## Progress report: searching crystals that contain carbon for a given density

This search covers 10 crystals that contain carbon. The target is a density of 12.02 g/cm³, with a tolerance of 0.20 g/cm³, and I calculate the candidates singly with r2SCAN in VASP. Here is the mean atomic mass of every candidate, known in advance.

```
candidate  structure  mean atomic mass (u)
Ru2Mo2CN3       P3m1                  56.0
Ti3SnC2     P6_3/mmc                  47.7
AgCSN         P6_3mc                  41.5
TaV4WC6          P-6                  53.4
SnPb2C          P3m1                 136.3
NbMoCN            Pm                  53.7
Si5Sn2C3          Cm                  41.4
Zr8Al4CN3      P-3m1                  55.7
TiRu2CN2      I4/mmm                  48.3
Hf4Nb2CN5      P-3m1                  81.8
```

To choose the next candidate, I relied on earlier results for crystals that contain carbon: in these, a higher mean atomic mass mostly comes with a higher density.

Starting with TaV4WC6, I get 8.98 g/cm³ for the density. The value is below the target. I therefore chose Ru2Mo2CN3, with its higher mean atomic mass of 56.0 u, and got 8.93 g/cm³. For Ru2Mo2CN3 the value moved the wrong way, contrary to what the rule of thumb suggests. So the mean atomic mass does not decide everything, and I carry on. Since the result is too low, I moved to Hf4Nb2CN5, whose mean atomic mass is higher at 81.8 u. The result is 11.96 g/cm³. This crystal meets the target of 12.02 g/cm³, and I stopped the search here.